Sought: one of 8 films that contain selenium with an ionisation energy of 5.575 eV, within 0.040 eV. Candidates are calculated one at a time with PBE in SIESTA 5.4.2. All calculations used structures relaxed earlier with PBEsol. Values of the band gap, taken from earlier calculations, are listed for all candidates.

| candidate | crystal structure | film | band gap (eV) |
|---|---|---|---|
| Cd5TeSe2S2(100) | I-4m2 | 4.3 Å | 1.855 |
| Pb6SeS5(010) | C2/m | 12.6 Å | 1.002 |
| Cd3HgTe3Se(11-20) | R3m | 9.1 Å | 1.413 |
| Cd2Pb3Te4Se(11-20) | R-3m | 4.4 Å | 1.193 |
| Pb2TeSe(010) | Pmc2_1 | 7.5 Å | 1.088 |
| Cd5Te4Se(010) | R3m | 6.8 Å | 1.721 |
| Zn4CdSe5(100) | I-4m2 | 6.1 Å | 1.977 |
| Pb5Te4Se(11-20) | R-3m | 4.5 Å | 1.226 |

For films that contain selenium, earlier results link a larger band gap to a higher ionisation energy in most cases. The choice follows this rule.

Cd2Pb3Te4Se(11-20) is calculated first and gives 4.821 eV. The value lies below the target, so Cd5Te4Se(010) is chosen for its larger band gap, 1.721 eV. It yields 5.188 eV. The value falls short of the target, so the next candidate has a larger band gap. Zn4CdSe5(100), at 1.977 eV, gives 5.570 eV. This meets the target within the tolerance, so the search ends here with this crystal.